Among 11 crystals that contain cadmium, I look for an effective electron mass of 0.057 mₑ within 0.010 mₑ. Each candidate is calculated in turn with PBE in CP2K. The table gives the band gap of every candidate, as obtained in earlier calculations.

| candidate | band gap (eV) |
|---|---|
| TiCd2O4 (Pbam) | 1.441 |
| ZnCd4Te2Se2S (Cm) | 0.327 |
| Mg3ZnCdO5 (Cm) | 1.504 |
| ZnCdSeS (Cm) | 0.965 |
| Mg3Zn4CdTe8 (Pm) | 1.205 |
| Mg2Zn5CdTe8 (R3m) | 0.890 |
| ScZnCdCuS4 (I-4) | 1.444 |
| Cs4CdHgTe2 (R-3m) | 1.687 |
| CdPbTe2 (R3m) | 0.975 |
| V2Cd2O7 (C2/m) | 2.401 |
| Zn2Cd2Te2SeS (Pmm2) | 0.419 |

I guide the selection by a trend seen in earlier results for crystals that contain cadmium: a larger band gap mostly comes with a larger effective electron mass. A first calculation for Mg3ZnCdO5 yields 0.265 mₑ. The result exceeds the target. I therefore choose Mg3Zn4CdTe8, whose band gap is smaller at 1.205 eV, and obtain 0.108 mₑ. Drawing a straight line through the two most recent results, I place the target at a band gap of about 1.108 eV. Among those left, CdPbTe2 (0.975 eV) lies nearest and gives 0.214 mₑ. Contrary to the rule of thumb, CdPbTe2 lies further from the target, which shows that the band gap alone does not decide the outcome. With the result above the target, I move to Mg2Zn5CdTe8, whose band gap of 0.890 eV is smaller. The calculation gives 0.086 mₑ. Too high. A crystal with a smaller band gap comes next, namely Zn2Cd2Te2SeS at 0.419 eV, which gives 0.066 mₑ. This crystal is the one sought, as its value is close enough to 0.057 mₑ to meet the tolerance.